This section asks which pressure gives ZnSe (zinc blende) a volume per atom of 21.70 Å³, within 0.03 Å³, and answers it with PBEsol calculations in GPAW. Calculations can be done at 0, 0.5, 1 and 2 GPa and at no other setting.

The first value, obtained at 1 GPa, is 21.99 Å³. It is known that pressure lowers the volume per atom. With the current value too high, the search continues at 2 GPa, which yields 21.69 Å³. This agrees with 21.70 Å³ to within the tolerance, and the search is complete. To reach exactly 21.70 Å³, the setting would need to be about 1.967 GPa, as interpolation between runs shows.